# Searching crystals that contain sodium for a target volume per atom

The question is which of 9 crystals that contain sodium reaches a volume per atom of 28.2 Å³, within 0.6 Å³. I compute the candidates one by one with PBE in VASP.

The table gives the known mean atomic mass of each candidate.

| candidate | mean atomic mass (u) |
|---|---|
| NaBr (NiAs type) | 51.45 |
| NaHg4As3 (P4/mmm) | 131.26 |
| Na2CoPb2 (I4_1/amd) | 103.86 |
| CsNaICl (R3m) | 79.56 |
| NaLiSb2F12 (R-3m) | 31.34 |
| NaIn (C2/m) | 68.91 |
| Cs2NaCrF6 (Fm-3m) | 45.48 |
| Ba2NaLiH6 (Fm-3m) | 31.06 |
| Na2Al3AgO6 (C2/m) | 27.57 |

I chose candidates with this in mind: among crystals that contain sodium, earlier results show that the volume per atom is mostly larger where the mean atomic mass is higher.

For CsNaICl, the first candidate, I get 39.3 Å³. Too high, so next comes NaLiSb2F12 with a lower mean atomic mass of 31.34 u, giving 17.3 Å³. Drawing a straight line through the last two results, I expect the target at a mean atomic mass of about 55.23 u. NaBr, with 51.45 u, is nearest and gives 28.0 Å³. It matches the target of 28.2 Å³, so the search ends with this crystal.